Here is a search problem. Which of these 8 crystals of space group P-4m2 has an elastic constant C13 of 40 GPa to within 4 GPa? We answer it with UPET at the PET-MAD-S 1.6 level, one candidate after another.

From earlier calculations we already know the volume per atom of every candidate:

| candidate | volume per atom (Å³) |
|---|---|
| Ni2NF | 10.175 |
| Cd6Te5S | 33.392 |
| Co2NCl | 12.409 |
| ScInN2 | 15.111 |
| Co2NF | 9.750 |
| TiSiGe2 | 23.216 |
| Al3InSb4 | 30.817 |
| KLiPbN2 | 18.681 |

This trend holds for crystals of space group P-4m2 in earlier results: a larger volume per atom mostly comes with a lower elastic constant C13. It helps us decide which candidate to try. First up is Co2NF, with a result of 173 GPa. Since the result exceeds the target, the next candidate has a larger volume per atom. This is Cd6Te5S (33.392 Å³), which gives 35 GPa. From the last two results, a straight line points to a volume per atom of about 32.535 Å³. Among those left, Al3InSb4 is closest with 30.817 Å³. The calculation gives 38 GPa. This crystal fits the target, and the search is done.